For GaIn3Se3S (P3m1), I want the biaxial strain in the (0001) plane that puts the band gap at 0.75 eV, within 0.03 eV. The runs use PBE+D3(BJ) in GPAW. The available settings are -1.5, -0.75, 0, +0.75 and +1.5 %, and I have no runs between them.

I start at 0 %, which gives 0.46 eV. The result lies below the target, but the direction is not yet clear from one run, so I try -1.5 %. That gives 0.75 eV. This result is within the tolerance, which ends the search after two runs.